## Crystals of four elements: looking for a suitable formation energy

The question was which of 9 crystals of four elements has a formation energy of −0.48 eV/atom, to within 0.07 eV/atom. I calculated the formation energy for one candidate at a time with PBEsol in VASP. For each candidate, the mean nearest-neighbour distance is known from earlier work, and I've listed it below.

| candidate | structure | mean nearest-neighbour distance (Å) |
|---|---|---|
| Sr2LaTaO6 | R-3 | 2.135 |
| RbSn2N3O12 | R-3 | 1.534 |
| CaZnSO | Pmm2 | 2.258 |
| ZnBe3SO3 | Pm | 1.722 |
| ScZn2InO5 | P6_3/mmc | 1.999 |
| HfTi3NbN5 | R3m | 2.135 |
| Zr2HfTiS8 | Pmm2 | 2.565 |
| Si2GeSn2Pb | P3m1 | 2.630 |
| CrFeSiGe | P2_1 | 2.312 |

I chose candidates with one trend in mind: in earlier results for crystals of four elements, those with a larger mean nearest-neighbour distance tend to have a higher formation energy.

The first candidate was Sr2LaTaO6, with a formation energy of −3.19 eV/atom.

That is too low, so the next candidate had a larger mean nearest-neighbour distance: Si2GeSn2Pb, at 2.630 Å. It gave 0.21 eV/atom.

Going by a straight line through the last two results, the target should lie at a mean nearest-neighbour distance near 2.530 Å. I chose Zr2HfTiS8 (2.565 Å), the closest of those not yet tried, and got −1.23 eV/atom.

I've come to the end of the search without finding a match. Going by the results so far and the rule we've been searching by, the crystal we want should have a mean nearest-neighbour distance between 2.565 Å and 2.630 Å, but none of the candidates I haven't yet tried falls in that range. Over three runs in all, the nearest I got was Si2GeSn2Pb, at 0.21 eV/atom.